### Determination of the pressure required for a target mean nearest-neighbour distance in HfPbO3 (cubic perovskite)

Calculations at the SevenNet-l3i5 level with SevenNet 0.13.0 were used to find the pressure for which the mean nearest-neighbour distance of HfPbO3 (cubic perovskite) equals 2.2177 Å to within 0.0030 Å. The available settings are restricted to 0, 4, 8 and 16 GPa.

The search was started at 0 GPa, where 2.2500 Å was found.

The value obtained so far was too high. Since pressure usually brings the atoms closer together, the search moved to 8 GPa, which gave 2.2172 Å.

This result agrees with the target within the tolerance, so that no further runs were required.